### Matching a wanted mean nearest-neighbour distance among crystals that contain tungsten

Which of 11 crystals that contain tungsten has a mean nearest-neighbour distance of 2.2534 Å, within 0.0300 Å? I calculated the mean nearest-neighbour distance with LDA in SIESTA 5.4.2, one candidate at a time.

The table gives the mean atomic mass of each candidate, which I knew beforehand:

| candidate | structure | mean atomic mass (u) |
|---|---|---|
| TaVWMoO11 | R3m | 45.84 |
| FeW3 | Fm-3m | 151.84 |
| TaWTe4 | P-6m2 | 145.86 |
| Mn2WSn | Heusler | 103.11 |
| Nb3WC4 | Pm-3m | 63.83 |
| WSeS | P3m1 | 98.29 |
| VWSi4 | C2/m | 57.85 |
| W3MoO12 | P4mm | 52.47 |
| WMoO4 | Cmmm | 57.30 |
| TaWC2 | C2/m | 97.20 |
| HfWSeS3 | P3m1 | 89.58 |

Among crystals that contain tungsten, earlier results suggest that a higher mean atomic mass mostly goes with a larger mean nearest-neighbour distance. That gave me a way to choose.

1. The first candidate is Mn2WSn, and its mean nearest-neighbour distance comes out as 2.5922 Å.
2. The value is too high, so the next candidate has a lower mean atomic mass: Nb3WC4, at 63.83 u, giving 2.2016 Å.
3. Falling short of the target, I turned to a crystal with a higher mean atomic mass, HfWSeS3 at 89.58 u. It gives 2.4769 Å.

The window I ended up with runs from 63.83 u to 89.58 u. That is where the mean atomic mass of the crystal I wanted ought to fall, given the rule I followed and the numbers from three runs. But none of the candidates I had yet to try has a mean atomic mass inside it. The closest was Nb3WC4, at 2.2016 Å.